The question was which of 12 crystals that contain chlorine has a minimum direct gap of 3.2 eV, within 0.2 eV. The minimum direct gap was calculated with rSCAN in GPAW, for one candidate at a time. The calculations were done on structures that had previously been relaxed with r2SCAN. The following table lists the mean atomic mass of each candidate, as already known:

| candidate | structure | mean atomic mass (u) |
|---|---|---|
| Cs2LiBiCl6 | Fm-3m | 69.4 |
| Rb2PtCl6 | Fm-3m | 64.3 |
| NaClO4 | F-43m | 20.4 |
| CaCl2 | rutile | 37.0 |
| K3BiCl6 | Fm-3m | 53.9 |
| Rb2PbCl6 | Fm-3m | 65.6 |
| In2ICl | P4/mmm | 98.0 |
| Cs2LiLuCl6 | Fm-3m | 66.0 |
| CsGeBr2Cl | Cm | 80.2 |
| Cs2AgBiCl6 | Fm-3m | 79.5 |
| K2CdCl4 | I4/mmm | 47.5 |
| Cs2LiYCl6 | Fm-3m | 57.4 |

Among crystals that contain chlorine, earlier results indicate that the minimum direct gap is mostly smaller where the mean atomic mass is higher. This served as a guide in the search.

The first calculation was done for Cs2LiYCl6 and gave a minimum direct gap of 5.4 eV. To bring the result down, CsGeBr2Cl was taken next, as its mean atomic mass of 80.2 u is higher. It gave 1.6 eV. From a straight line through the last two results, a mean atomic mass of about 70.6 u would be needed. Cs2LiBiCl6, with 69.4 u, is the closest of those left and gave 4.3 eV. The last two results, joined by a straight line, reach the target at a mean atomic mass of about 73.8 u. The candidate nearest to this, Cs2AgBiCl6 (79.5 u), gave 3.2 eV. The target of 3.2 eV is met within the tolerance, so this crystal is the one that was sought.